The volume per atom is to be calculated, candidate by candidate, for 13 crystals that contain boron until one matches 10.80 Å³ within 0.30 Å³. All runs use PBE in the unnamed code.

For all candidates, the mean atomic mass is available beforehand:

```json
[
  {"candidate": "B2As", "structure": "C2/m", "mean atomic mass (u)": 32.18},
  {"candidate": "Si2B3", "structure": "R-3m", "mean atomic mass (u)": 17.72},
  {"candidate": "YB", "structure": "CsCl type", "mean atomic mass (u)": 49.86},
  {"candidate": "B5P", "structure": "P6/mmm", "mean atomic mass (u)": 14.17},
  {"candidate": "B3I", "structure": "I4/mmm", "mean atomic mass (u)": 39.83},
  {"candidate": "AlB3P4", "structure": "P3m1", "mean atomic mass (u)": 22.91},
  {"candidate": "CrB5", "structure": "P6/mmm", "mean atomic mass (u)": 17.67},
  {"candidate": "PdB6", "structure": "Fm-3m", "mean atomic mass (u)": 24.47},
  {"candidate": "HfB3N", "structure": "Pmc2_1", "mean atomic mass (u)": 44.99},
  {"candidate": "ZrB2", "structure": "I4/mmm", "mean atomic mass (u)": 37.61},
  {"candidate": "Ta3BN3", "structure": "Pm-3m", "mean atomic mass (u)": 85.10},
  {"candidate": "Ga3B2As", "structure": "Cmmm", "mean atomic mass (u)": 50.95},
  {"candidate": "AlB2As3", "structure": "P6_3mc", "mean atomic mass (u)": 45.56}
]
```

Guided by earlier results for crystals that contain boron, in which the volume per atom is mostly larger where the mean atomic mass is higher, the search proceeds accordingly. The search begins with CrB5. Its calculated volume per atom is 6.76 Å³. To raise the result, the search moves to a higher mean atomic mass with B3I (39.83 u), which gives 16.66 Å³. Linear estimation gives a mean atomic mass of about 26.71 u for the target. Among the candidates left, PdB6 lies nearest at 24.47 u, and its result is 10.74 Å³. The search concludes with this crystal, which matches the target.